The question was which of 10 films that contain strontium had a work function of 3.87 eV, within 0.05 eV. We calculated the work function one candidate at a time, with PBE in VASP. Earlier work had computed the mean nearest-neighbour distance for all candidates. The values follow.

```
candidate	crystal structure	film	mean nearest-neighbour distance (Å)
SrMg(110)	CsCl type	17.8 Å	3.54
SrIn2P2(11-20)	P6_3/mmc	6.2 Å	2.63
SrAu2(11-20)	P6/mmm	9.6 Å	2.94
SrPb(010)	Cmcm	6.2 Å	3.36
Sr2AgO4(001)	I4/mmm	18.7 Å	2.18
SrZrGaSb(010)	Amm2	4.2 Å	2.87
SrCu2Sb2(100)	P4/nmm	11.5 Å	2.76
Sr4Bi2O(100)	I4/mmm	7.6 Å	2.90
SrAg2(110)	Imma	6.2 Å	2.96
BaSrMg2(010)	–	8 Å, Ba at the surface	3.29
```

Earlier results for films that contain strontium showed a pattern. Those with a larger mean nearest-neighbour distance mostly had a smaller work function. This guided the choice.

1. Sr4Bi2O(100) was calculated first. The work function was 3.14 eV.
2. That was too low. So a crystal with a smaller mean nearest-neighbour distance came next: SrIn2P2(11-20), with 2.63 Å. It gave 3.96 eV.
3. Fitting a straight line to the last two results gave a mean nearest-neighbour distance of about 2.66 Å. The next run was on SrCu2Sb2(100), with 2.76 Å. The value was 3.90 eV.

This was the crystal we were looking for. The search stopped.